Screening of films that contain calcium for a target value of ionisation energy

A crystal with an ionisation energy of 5.8 eV, within a tolerance of 0.1 eV, is sought among 13 films that contain calcium. Calculations are performed one crystal at a time, with PBEsol in VASP 6.6.1.

Values of band gap from earlier calculations are given for all candidates in the following table.

| candidate | crystal structure | film | band gap (eV) |
|---|---|---|---|
| CaAl2O4(010) | P2_1/m | 9.4 Å | 4.062 |
| Ba6Sr5Ca4S15(100) | – | 11 Å, Ca at the surface | 1.543 |
| CaGeN2(110) | I-42d | 7.7 Å | 1.998 |
| CaPbTeS(11-20) | – | 9 Å, S at the surface | 1.468 |
| Ca2SnO4(100) | Pbam | 8.6 Å | 1.746 |
| Ca3Cl2F4(111) | – | 9 Å, Cl at the surface | 5.607 |
| Ca2HN(10-10) | P-3m1 | 9.0 Å | 1.282 |
| CaSe(001) | rock salt | 11.8 Å | 2.052 |
| CaMgTe2(11-20) | P3m1 | 4.7 Å | 2.544 |
| CaPbTe2(11-20) | R-3m | 4.5 Å | 2.132 |
| CaGe2(11-20) | P6_3mc | 8.0 Å | 0.386 |
| Sr2Ca2H7Br(010) | – | 14 Å, Br at the surface | 2.967 |
| Ca4SiGe(101) | P4/mmm | 4.1 Å | 0.582 |

The choice of candidates is guided by earlier results for films that contain calcium, in which a larger band gap mostly goes with a higher ionisation energy.

A first calculation for Ca3Cl2F4(111) gave an ionisation energy of 8.5 eV. Since the value was above the target, Sr2Ca2H7Br(010) was tried next, with a smaller band gap of 2.967 eV. The result was 5.8 eV. This crystal reproduces 5.8 eV within the tolerance and is therefore the one that was looked for.